# Matching a target band gap within a set of crystals of 5 elements

Here the search is over 15 crystals of 5 elements for a band gap of 2.1 eV, allowing 0.1 eV. The calculations are done one at a time with rSCAN in VASP 6.6.1. The atomic positions and cell shapes were taken from a prior PBE relaxation.

For each candidate, the known mean atomic mass is given in the following table.

```
candidate	structure	mean atomic mass (u)
ZnCuPd2Ir4B4	P1	96
SrZrHfSnO6	R3m	57
Al8Ni2Cu4IrRu	Immm	55
Zn3AlGa2Tl3O12	Cm	56
KNaTaNbO6	Pmmm	43
YScAl2Ga4N8	I-4m2	36
ZrSiGe3SnN8	Pm	41
MgIn2Cd2SiO8	Cm	45
Na2Pb6BiSbO12	R-3	82
SrCaZr2Nb4O16	C2	39
AlGaIn2As2N2	Pm	63
NaLiMg2V2O8	Amm2	22
CoNi6PdSi4Ge4	Cm	58
TiNiPdPtSi4	Pm	65
Mg2In2CdSiO8	Cm	39
```

For crystals of 5 elements, earlier results show that those with a higher mean atomic mass mostly have a smaller band gap. That helps decide which candidate to try next.

First up is Zn3AlGa2Tl3O12, and its band gap is 0.9 eV. That is too low, so the next candidate should have a lower mean atomic mass: SrCaZr2Nb4O16, with 39 u. It gives 3.6 eV. Fitting a straight line to the last two results suggests a mean atomic mass of about 48 u. Among the remaining candidates, MgIn2Cd2SiO8 (45 u) is nearest, and it gives 1.5 eV. From a straight line through the two most recent results, the target should sit at a mean atomic mass of about 43 u. The best match left is KNaTaNbO6 at 43 u, giving 2.2 eV. With this result the crystal counts as a match for 2.1 eV, and no further candidates need to be checked.